Selecting from crystals of space group R-3m by volume per atom

We look among 14 crystals of space group R-3m for one with a volume per atom of 23.62 Å³, within 0.90 Å³. The volume per atom is calculated for one candidate at a time, with PET-MAD-S 1.6 in UPET 0.3.1. For each candidate, the known mean atomic mass is given below.

```
candidate  mean atomic mass (u)
SrMgI4                   103.25
NaInCl4                   46.60
TiNbSi2                   49.24
TiCrC2                    30.97
Al                        26.98
Zr5C2N3                   52.22
Ge3N2                     49.18
TiTaSi2                   71.25
Al2Ga2C3                  32.78
GeSn4Te5                 118.55
GeSn                      95.67
Li2Pt3SN8                 53.09
TiVSi2                    38.74
SrHgTe2                  135.85
```

This trend holds for crystals of space group R-3m in earlier results: a higher mean atomic mass mostly means a larger volume per atom. It guides the next choice.

The first candidate is SrHgTe2. Its volume per atom comes out at 33.16 Å³. Too high, so a crystal with a lower mean atomic mass is tried: SrMgI4, at 103.25 u, which gives 39.01 Å³. For SrMgI4, the value went the wrong way. The mean atomic mass alone does not decide the result. We continue. Since the value is too high, we try NaInCl4. Its mean atomic mass of 46.60 u is lower. The result is 24.02 Å³. This is the crystal sought. In total, three runs were made.